Target density for ZnSiN2 (R3m): scan of biaxial strain in the (0001) plane

Sought: the biaxial strain in the (0001) plane at which ZnSiN2 (R3m) has a density of 4.832 g/cm³, within 0.020 g/cm³. Calculations with LDA in SIESTA. Calculations can be run at -2.4, -1.2, 0, +1.2 and +2.4 % and at no other settings.

Run 1 at 0 %: 4.928 g/cm³. The value so far is too high. Since stretching a crystal usually lowers its density, the next setting is +2.4 %, which gives 4.759 g/cm³. A straight line through the last two results points to about +1.4 %. The nearest setting, +1.2 %, gives 4.843 g/cm³. The search is complete after three runs, as this result lies within tolerance.